Selecting a crystal by band gap from crystals of three elements

This section looks among 12 crystals of three elements for one whose band gap lies within 0.300 eV of 3.979 eV. Each candidate was calculated in turn with DD-r2SCANH+SOC in the unnamed code. The structures used here had previously been relaxed with r2SCAN.

For all candidates the mean atomic mass is known beforehand, as shown here.

| candidate | mean atomic mass (u) |
|---|---|
| YCuO2 (P6_3/mmc) | 46.11 |
| LaVO4 (I4_1/amd) | 42.31 |
| TaBiO4 (P2/c) | 75.65 |
| LaLuO3 (P-6m2) | 72.38 |
| TiZnF6 (R-3) | 28.40 |
| ZrZnF6 (R-3) | 33.82 |
| LaYO3 (P-6m2) | 55.16 |
| LaScO3 (P-6m2) | 46.37 |
| TiGeO4 (I4_1/a) | 30.75 |
| NbBiO4 (P2/c) | 60.98 |
| ZrGeO4 (I4_1/a) | 37.98 |
| HfZnF6 (R-3) | 44.73 |

Earlier results show a tendency among crystals of three elements: a higher mean atomic mass mostly goes with a smaller band gap. This served as a guide for the choice.

I began with ZrGeO4, which gave 6.681 eV. The value was too high. LaScO3 has a higher mean atomic mass (46.37 u) and gave 4.100 eV. The calculation for LaScO3 gave 4.100 eV, which meets the target of 3.979 eV.